The question is which of 13 crystals of space group Pmn2_1 reaches a mean nearest-neighbour distance of 2.66 Å within 0.03 Å. Calculations with SevenNet-l3i5 in SevenNet 0.13.0 address one candidate at a time. Known mean atomic mass for all candidates:

```
candidate	mean atomic mass (u)
CoAuSi2	78.0
NiRuSiGe	65.1
Co6NiPd	64.8
ZnBeO2	26.6
SrTi2PbO6	48.7
SnSiO4	35.1
ZnNiB	45.0
NbMoCN	53.7
MnCdS2	57.9
TaBiO4	75.7
HfCo2MoSi2	74.7
AlGa2SbAs2	73.0
GaAlSb2	85.1
```

For crystals of space group Pmn2_1, earlier results indicate that mean atomic masses and mean nearest-neighbour distances mostly rise together. Candidates are chosen accordingly.

The search begins with TaBiO4, which gives 2.06 Å. Below target. GaAlSb2, whose mean atomic mass is higher at 85.1 u, gives 2.68 Å. This crystal satisfies the search for 2.66 Å. Total: two runs.